**Which of the crystals of 5 elements has the wanted band gap**

The search covers 10 crystals of 5 elements and seeks a band gap of 0.37 eV, within 0.06 eV. Each step is one LDA calculation in CP2K 2026.2. The formation energy of each candidate is known from earlier calculations and listed below.

| candidate | structure | formation energy (eV/atom) |
|---|---|---|
| Sn4Pb4Te3SeS4 | I4/mmm | -0.38 |
| MgZn2CdSe2S2 | Cm | -0.86 |
| Ti5NiSiPbB | Pm | -0.46 |
| Mg2ZnAl2Si3N8 | Pm | -1.34 |
| Zn3Al3Sb2AsSe3 | Cm | -0.47 |
| AlGa2B3P3N3 | P-62m | -0.32 |
| Ge2BiSbTe4Se | Cm | -0.07 |
| Cd2Ag2AsPO8 | Amm2 | -1.38 |
| AlGa3InAsP4 | Cm | -0.40 |
| Al4Ga2As4PN | C222 | -0.54 |

Since earlier results for crystals of 5 elements mostly pair a higher formation energy with a smaller band gap, the search is guided by the formation energy.

First candidate: Sn4Pb4Te3SeS4, with 0.00 eV.

To raise the result, the next crystal has a lower formation energy: Al4Ga2As4PN, -0.54 eV/atom, giving 0.39 eV.

This matches the target of 0.37 eV, so this crystal is the one sought. The search ends after two runs.